Using MACE-MPA-0 in MACE 0.3.16, we look for the strain along [110] under uniaxial stress that brings the density of Sc6InSnC2 (Fm-3m) to 4.65 g/cm³, within 0.01 g/cm³. The set of possible runs is fixed: -2, -1, 0, +1 and +2 %.

A first calculation at 0 % yields 4.71 g/cm³.

The current value is too high. It is known that stretching a crystal usually lowers its density, so +2 % is the sensible next step. The run at +2 % gives 4.65 g/cm³.

That meets the target: at +2 %, the value is 4.65 g/cm³, close enough to 4.65 g/cm³, after two runs in all.